Finding the share of Bi replaced by Sb that gives BiS2 (C2/m) a chosen formation energy

This part searches for a value of the share of Bi replaced by Sb that brings the formation energy of BiS2 (C2/m) to -0.4294 eV/atom. Results within 0.0050 eV/atom count as a match. The method is r2SCAN+D3(BJ), and the program is VASP. Runs are possible only at the following settings: 0, 25, 50, 75 and 100 %.

At 75 %, the first run gives -0.3476 eV/atom.
So far the value is too high. A single run cannot show the direction. The next run is at 25 %. It gives -0.3990 eV/atom.
The result is closer to the target, but not close enough. I continued in the same direction to 0 %. There the result is -0.4275 eV/atom.
The result matches -0.4294 eV/atom within the tolerance. So the search stops after three runs.